The aim is to find the pressure at which ZnPbTe2 (I4/mcm) has a density of 8.1 g/cm³ (within 0.1 g/cm³), using PBEsol calculations carried out with GPAW. Runs are restricted to 0, 1, 2, 3 and 4 GPa.

The first run, at 1 GPa, gives 8.3 g/cm³.

It is known that pressure raises the density. With the current value too high, 0 GPa is chosen next and yields 8.1 g/cm³.

Since this is within the tolerance, no further runs are needed, and the search is complete after two runs.